We search 12 point defects in crystals that contain aluminium for a maximum gap near the Fermi level of 1.770 eV, within 0.100 eV. One candidate is calculated at a time, with PBE in VASP 6.6.1.

The table lists the distance to the site's neighbours of each candidate from earlier calculations.

```json
[
  {"candidate": "Sc2AlInN4", "crystal structure": "C2/m", "defect": "Sr-doped, cell of 32 atoms", "mean distance to neighbours (Å)": 2.45},
  {"candidate": "Al3SbAs2", "crystal structure": "P3m1", "defect": "16.7% Se", "mean distance to neighbours (Å)": 2.58},
  {"candidate": "Al7As5P2", "crystal structure": "R3m", "defect": "4.76% Ge", "mean distance to neighbours (Å)": 2.52},
  {"candidate": "AlGa4As4P", "crystal structure": "R3m", "defect": "Sb-doped, cell of 30 atoms", "mean distance to neighbours (Å)": 2.62},
  {"candidate": "Al2GaInN4", "crystal structure": "R3m", "defect": "Zn-doped, cell of 32 atoms", "mean distance to neighbours (Å)": 2.02},
  {"candidate": "YAl2N3", "crystal structure": "P-3m1", "defect": "Pb-doped, cell of 24 atoms", "mean distance to neighbours (Å)": 2.28},
  {"candidate": "ScAlO3", "crystal structure": "R32", "defect": "8.33% F", "mean distance to neighbours (Å)": 2.09},
  {"candidate": "AlPN2", "crystal structure": "–", "defect": "25% Ge, sheet", "mean distance to neighbours (Å)": 1.91},
  {"candidate": "LuAl2GaO6", "crystal structure": "R3", "defect": "Sn-doped, cell of 40 atoms", "mean distance to neighbours (Å)": 2.25},
  {"candidate": "LaSc2AlO6", "crystal structure": "R3", "defect": "Cd-doped, cell of 40 atoms", "mean distance to neighbours (Å)": 2.35},
  {"candidate": "Al5As4P", "crystal structure": "Imm2", "defect": "Ge-doped, cell of 30 atoms", "mean distance to neighbours (Å)": 2.47},
  {"candidate": "Al2O3", "crystal structure": "R3m", "defect": "16.7% N, −2% biaxial strain in the (0001) plane", "mean distance to neighbours (Å)": 2.06}
]
```

In earlier results for point defects in crystals that contain aluminium, the distance to the site's neighbours and the maximum gap near the Fermi level mostly move in opposite directions. A larger distance to the site's neighbours points to a smaller maximum gap near the Fermi level. This guides the search.

Candidate 1 is Al7As5P2 with 4.76% Ge, with a result of 0.885 eV. This falls short. The next candidate, Cd-doped LaSc2AlO6, has a smaller distance to the site's neighbours of 2.35 Å. Its result is 3.920 eV. By a straight line through the last two points, the target lies at a distance to the site's neighbours near 2.47 Å. We pick Ge-doped Al5As4P, with 2.47 Å. It gives 1.093 eV. A straight line through the last two results puts the target at a distance to the site's neighbours of about 2.44 Å. Among those left, Sr-doped Sc2AlInN4 comes nearest (2.45 Å). It gives 1.703 eV. This is the one that was looked for. The search stops after four runs.